## Searching crystals that contain sulfur for a crystal of given transverse speed of sound

The task is to find which of 9 crystals that contain sulfur reaches a transverse speed of sound of 1.8 km/s ±0.1 km/s. Candidates are run one by one with MACE-MPA-0 in MACE 0.3.16.

Each candidate's volume per atom, from earlier calculations:

```
candidate   structure  volume per atom (Å³)
CaCoSO           Cmcm                16.253
ZnHg3Se2S2         Cm                27.157
SiGeSO3            P1                17.549
HfVS4              Pc                17.994
GdAgS2            R3m                26.618
Lu2HgS4        spinel                25.027
Mg5Te4S           R3m                31.973
CaLu2S4        spinel                25.766
Mg3Cd3SeS5       P31m                25.358
```

Going by past results for crystals that contain sulfur, those with a larger volume per atom mostly show a lower transverse speed of sound, and the candidate is chosen accordingly.

First candidate ZnHg3Se2S2, result 1.5 km/s. As the value fell short of the target, Lu2HgS4, whose volume per atom is smaller at 25.027 Å³, was calculated next and gave 1.8 km/s. That is the one, so no further candidates need to be checked.